### Biaxial strain in the (0001) plane as a control parameter for the volume per atom of GaAlN2 (P3m1)

At which biaxial strain in the (0001) plane does the volume per atom of GaAlN2 (P3m1) reach 10.93 Å³, within 0.02 Å³? This section answers the question with PET-MAD-S 1.6+D3(BJ) calculations in UPET 0.3.1. Calculations are available only at 0, +0.8, +1.6 and +2.4 %.

Beginning at 0 %, the calculation returns 10.80 Å³. So far the value is too low. It is known that stretching a crystal usually gives it more volume. The next run accordingly used +1.6 % and obtained 11.05 Å³. A straight line through the previous two results crosses the target at about +0.83 %. Taking the nearest available setting, +0.8 %, yields 10.93 Å³. The value falls within the tolerance, which ends the search after three runs.